The aim is to identify which of 8 crystals that contain nitrogen has a band gap of 1.37 eV, within 0.20 eV. The band gap is calculated for one candidate at a time, using PBE0 in the unnamed code. The table below gives the known mean atomic mass of every candidate.

```
candidate    structure  mean atomic mass (u)
AlN        zinc blende                    20
InN        zinc blende                    64
H4NF            P6_3mc                     6
GaN        zinc blende                    42
NH4Br            P-43m                    16
KCSN              Pbcm                    24
Mg3PN            Pm-3m                    24
BN                Fmm2                    12
```

Earlier results for crystals that contain nitrogen show that those with a higher mean atomic mass mostly have a smaller band gap. This relation is used to guide the choice of candidates. The search begins with NH4Br. Its band gap is calculated to be 6.15 eV. The value lies above the target. The search therefore moves to GaN, whose mean atomic mass of 42 u is higher, and obtains 3.70 eV. The straight line through the two latest results reaches the target at a mean atomic mass near 67 u. InN (zinc blende), whose mean atomic mass of 64 u is the closest among those left, gives 1.06 eV. No candidate remains to be evaluated within the expected interval. The results obtained and the selection rule place the mean atomic mass of the wanted crystal between 42 u and 64 u, and no untried candidate lies there. The nearest value found was 1.06 eV, for InN (zinc blende).